**Matching a target formation energy within crystals that contain zinc**

The target is a formation energy of -0.30 eV/atom, within 0.02 eV/atom, among 10 crystals that contain zinc. We evaluate the candidates singly with PBEsol in VASP 6.6.1.

Earlier calculations give the mean nearest-neighbour distance of each candidate, as the table lists.

```
candidate,mean nearest-neighbour distance (Å)
MgZn2CuO4 (Cm),1.9514
HgZnTe2 (P4/mmm),2.9224
CaZn2SbN (Pmmm),2.3285
Zn3SnSe2S2 (Cmm2),2.3979
ZnNi4O5 (C2/m),2.0599
TaZn2 (cubic Laves),2.6219
MgZnCd4Te4Se2 (P3m1),2.6760
ZnAl (Cmmm),2.6389
Zn3Te2S (I-4m2),2.4962
Li2Zn2AsP (P-4m2),2.4859
```

Earlier work on crystals that contain zinc shows the formation energy mostly rising together with the mean nearest-neighbour distance, so candidates with a larger mean nearest-neighbour distance are expected to have a higher formation energy.

We begin with ZnNi4O5, which gives -0.71 eV/atom. The result falls short of the target. We therefore pick CaZn2SbN, whose mean nearest-neighbour distance is larger at 2.3285 Å, and obtain -0.31 eV/atom. That matches the target of -0.30 eV/atom, and the search stops after two runs.